**Shear strain between [001] and [110] as a means to set the band gap of MgO (rock salt)**

At which shear strain between [001] and [110] does the band gap of MgO (rock salt) come to 4.56 eV, within 0.01 eV? This is answered with PBEsol in VASP. The available runs are limited to 0, +1.12, +2.25 and +3.38 %.

The first run, at 0 %, gives 4.65 eV. Too high a result at the end of the range leaves only one direction open. The first run gave such a result. The next run therefore uses +2.25 %. It yields 4.56 eV. The result is close enough to the target. The search took two runs.